**Crystals that contain phosphorus: identification of a crystal with a specified band gap**

Calculations with PBE0 in PySCF 2.15.1 were performed for one candidate at a time, to identify which of 13 crystals that contain phosphorus has a band gap of 0.9 eV within 0.1 eV. The structures used in these calculations had previously been relaxed with r2SCAN.

Each candidate is listed below with its mean atomic mass, which was available before the search.

```
candidate      structure  mean atomic mass (u)
Al2GaP2N            P3m1                    33
VFeP        half-Heusler                    46
AlIn3P4            P-43m                    62
YPtP        half-Heusler                   105
AlInP2            Pmn2_1                    51
AlGaInP3            P3m1                    51
GaP          zinc blende                    50
InP          zinc blende                    73
In4SbAsP2          P-42m                    90
AlP          zinc blende                    29
Ga4PN3             P-43m                    44
CdSnAsP               Cc                    84
Al3InAs2P2          Amm2                    51
```

For crystals that contain phosphorus, earlier results indicate that the band gap tends to be smaller when the mean atomic mass is higher. This was used to select the next candidate.

First, AlInP2 was calculated. The result is 3.0 eV.

The result is too high. The next candidate, YPtP, has a higher mean atomic mass (105 u) and gives 0.9 eV.

With this result within the tolerance, the search is complete. It required two runs.